A crystal with the target shear modulus among crystals of space group Pm

This entry records a search among 13 crystals of space group Pm for a shear modulus of 54.08 GPa, within 2.00 GPa. I run PET-OMat-S in UPET for one candidate at a time.

Earlier calculations give the following mean nearest-neighbour distance for the candidates:

```
candidate,mean nearest-neighbour distance (Å)
Ga2In2SbAs3,2.57
Zr2Hf2Nb2C3N3,2.25
CoPd2PtSi4,2.37
Ga3As3N8,1.85
Zn7HgTe7Se,2.65
ZrTa3Si3Ge,2.55
Ni2CuAg3Sn2,2.70
La2ScAlO6,2.00
Al3Ga4InSbAs7,2.50
Ni2IrSi2Ge,2.39
ZrNiPt2Si4,2.44
Al3In3SbAs2P3,2.50
Al3Ga4InSb4As4,2.57
```

In earlier results for crystals of space group Pm, the mean nearest-neighbour distance and the shear modulus mostly move in opposite directions, with a larger mean nearest-neighbour distance usually meaning a lower shear modulus. This guides my choice. The first candidate is Ni2CuAg3Sn2, and its shear modulus comes out as 16.06 GPa. The result is too low. Next is ZrNiPt2Si4, whose mean nearest-neighbour distance is smaller at 2.44 Å, and it gives 32.32 GPa. Going by a straight line through the last two results, the target lies near a mean nearest-neighbour distance of 2.09 Å. The closest remaining candidate is La2ScAlO6, at 2.00 Å, which gives 40.52 GPa. Too low, so I move to a smaller mean nearest-neighbour distance and pick Ga3As3N8 (1.85 Å). The result is 57.94 GPa. This entry ends the search. Judging by the computed values and the rule I followed, the target crystal would need a mean nearest-neighbour distance from 1.85 Å to 2.00 Å. I could not find an untried candidate within those bounds. Of all results, Ga3As3N8's 57.94 GPa was the closest.